Screening of crystals of space group I4/mmm for a target formation energy

Among 11 crystals of space group I4/mmm, a crystal with a formation energy of −0.787 eV/atom (tolerance 0.100 eV/atom) is sought. Candidates are calculated one after the other with PBEsol using Quantum ESPRESSO.

Earlier calculations have given the volume per atom for every candidate. These values are collected below.

| candidate | volume per atom (Å³) |
|---|---|
| V4Au5 | 15.31 |
| Ca2ZrO4 | 14.20 |
| Zr2TiO6 | 10.28 |
| TaNb7 | 17.54 |
| Mg2HgO3 | 11.51 |
| Rh2IrSn | 15.00 |
| TaSi2 | 14.39 |
| HfTi2O6 | 9.65 |
| HfRu2Si2 | 15.14 |
| CsTi2P2 | 25.45 |
| K4Br2O | 30.31 |

For crystals of space group I4/mmm, a higher formation energy has mostly been found together with a larger volume per atom in earlier results, and candidates are chosen on this basis.

A first calculation is made for Mg2HgO3, giving −1.754 eV/atom.

Too low a value calls for a larger volume per atom, and V4Au5, with 15.31 Å³, is calculated next, yielding 0.010 eV/atom.

A straight line through the last two results puts the target at a volume per atom of about 13.59 Å³. Of the remaining candidates, Ca2ZrO4 comes nearest (14.20 Å³) and gives −3.150 eV/atom.

The value falls short of the target. Next, HfRu2Si2 is chosen for its larger volume per atom (15.14 Å³), and −0.765 eV/atom is obtained.

This is the crystal that was sought, and the search ends after four runs.